### Biaxial strain in the (001) plane as a means of setting the strain normal to the plane of SiGeN2O (Cc)

For SiGeN2O (Cc), the question is which biaxial strain in the (001) plane brings the strain normal to the plane to −0.91 %, within 0.07 %. This is answered by calculations with PET-OMAD-S in UPET. Runs are limited to -3, -1.5, +1.5 and +3 %, and no intermediate settings are available.

The initial calculation at −3 % yields 0.50 %. Physically, a crystal that is stretched in a plane usually gets thinner across it. As the value so far is too high, the next run was made with −1.5 %, which yields 0.28 %.

The last step went the right way but not far enough, so the next run is at +1.5 %, further on. It gives −0.39 %. A linear estimate from the last two results places the target near +3.8 %. We therefore run at +3 %, the closest available setting, and obtain −0.87 %. With this, the target of −0.91 % is met within the tolerance, and the search stops here.